The task: find which of 16 crystals that contain arsenic reaches an effective electron mass of 0.526 mₑ, within 0.020 mₑ, calculating one candidate at a time with PBEsol in GPAW 26.7.0. For each candidate, the minimum direct gap is known from earlier calculations:

\begin{tabular}{lrr}
\hline
candidate & structure & minimum direct gap (eV) \\
\hline
Al2InAs3 & Cm & 1.05 \\
Ga2AsP & Cm & 0.95 \\
K5SnAs3 & P2\_1/c & 0.59 \\
Al6SbAs5 & P3m1 & 0.77 \\
Ga3AlAs4 & Amm2 & 0.63 \\
Al4Sb2AsP & P3m1 & 0.34 \\
SrCdAsI & Pmm2 & 1.28 \\
BAs & wurtzite & 2.15 \\
Fe2SbAsS2 & P-1 & 0.68 \\
AlIn2As3 & Cm & 0.30 \\
GeAsO3 & Fm-3m & 0.79 \\
B3AsP2 & P3m1 & 2.59 \\
Al4AsP3 & P-43m & 1.15 \\
AlGa4SbAs4 & Cm & 0.37 \\
MgSiAs2 & Pna2\_1 & 1.53 \\
NaAs3H2O9 & P-1 & 2.85 \\
\hline
\end{tabular}

Earlier results for crystals that contain arsenic show that those with a larger minimum direct gap mostly have a larger effective electron mass. This guides the choice.

For AlGa4SbAs4, the first candidate, the effective electron mass is 0.035 mₑ.

The value is too low, so BAs is tried next for its larger minimum direct gap of 2.15 eV. It gives 0.309 mₑ.

That is too low, so a crystal with a larger minimum direct gap comes next: NaAs3H2O9, with 2.85 eV. It gives 0.512 mₑ.

The search therefore ends here with the crystal sought.